### Choosing from crystals that contain lithium on the basis of minimum direct gap

The 13 crystals that contain lithium considered here are calculated one at a time with r2SCAN in VASP, until one gives a minimum direct gap of 2.781 eV within 0.100 eV. The calculations start from structures relaxed beforehand with PBEsol.

The following table gives the known mean atomic mass of every candidate.

```
candidate                mean atomic mass (u)
LiHf2BiO6 (I-42m)                       66.89
Li5SbO5 (C2/m)                          21.50
LiSbTe2 (P-3m1)                         95.97
Cs4NaLiSb2Cl12 (I4/mmm)                 61.52
Li2CO3 (C2/c)                           12.31
LiGaO2 (P4_12_12)                       27.17
Li2WGeO6 (P4/m)                         36.63
K2LiBiCl6 (P4/mmm)                      50.68
NaLiAl2Se4 (C222_1)                     49.97
LiInTe2 (P3m1)                          94.24
Li4PbN2 (I4_1/amd)                      37.57
Li3SbO4 (I4/mmm)                        25.82
LiAlS2 (P3m1)                           24.51
```

Within crystals that contain lithium, earlier work shows that a smaller minimum direct gap is mostly found together with a higher mean atomic mass, and candidates are chosen accordingly.

Starting with LiGaO2, one obtains 3.916 eV.

The result exceeds the target. The next candidate is therefore NaLiAl2Se4, whose mean atomic mass is higher at 49.97 u, and it yields 3.228 eV.

Drawing a straight line through the two latest results gives a mean atomic mass of roughly 64.78 u. LiHf2BiO6, with 66.89 u, is nearest among those remaining and returns 2.745 eV.

With the target of 2.781 eV met within the tolerance, the search ends here, after three runs, with this crystal.